## Biaxial strain in the (001) plane and the volume per atom of SrO (rock salt)

The biaxial strain in the (001) plane required for SrO (rock salt) to have a volume per atom of 16.61 Å³, within a tolerance of 0.04 Å³, is found through a series of r2SCAN+D3(BJ)-ATM calculations in the unnamed plane-wave code. Runs can be carried out at -1.6, -0.8, 0, +0.8 and +1.6 %, and at no other setting.

The search begins at 0 %, where the result is 17.02 Å³.
Physical reasoning fixes the next step. The present value is too high, and stretching a crystal usually gives it more volume, so the search continues with −1.6 %, giving 16.62 Å³.
After two runs, the search ends at −1.6 %, where the value of 16.62 Å³ meets the target.